Using PBEsol in Quantum ESPRESSO, we look for the biaxial strain in the (0001) plane that brings the bulk modulus of AlBAs2 (R3m) to 94.75 GPa, within 0.50 GPa. Runs are available at -2.25, -1.5, -0.75 and 0 % and at no other setting, so the answer must be one of these.

We begin at 0 %, which gives 90.52 GPa.

Our first choice is the setting at one end of the range, and the result is too low. Only one side is left to search. We continue with −0.75 %, which gives 94.81 GPa.

We are now within the tolerance, so no further run is needed. The search takes two runs in total.